A band gap of 2.5 eV, within 0.1 eV, is sought among 10 crystals that contain fluorine. The band gap of each candidate is obtained separately from an mBJ calculation in VASP 6.6.1. Before these calculations, each structure was relaxed with PBEsol.

What is known beforehand is the mean atomic mass of each candidate, as given below.

```
candidate                 mean atomic mass (u)
InF3 (R-3c)                               43.0
CaHfO2F2 (R3m)                            48.1
CsBe2BO3F2 (R32)                          27.5
MgCoF4 (Cmmm)                             26.5
GaF3 (R-3c)                               31.7
CdF2 (fluorite)                           50.1
CoF2 (rutile)                             32.3
IrF3 (R-3c)                               62.3
AlF3 (R-3c)                               21.0
KCdF3 (cubic perovskite)                  41.7
```

Among crystals that contain fluorine, a higher mean atomic mass has generally gone together with a smaller band gap in earlier results, which helps to decide which candidate to try.

The calculation for GaF3, the first candidate, yields a band gap of 8.7 eV. Since the result lies above the target, the next candidate should have a higher mean atomic mass. The crystal IrF3, with 62.3 u, gives 2.5 eV. With this the result falls inside the tolerance, which identifies the crystal that was looked for.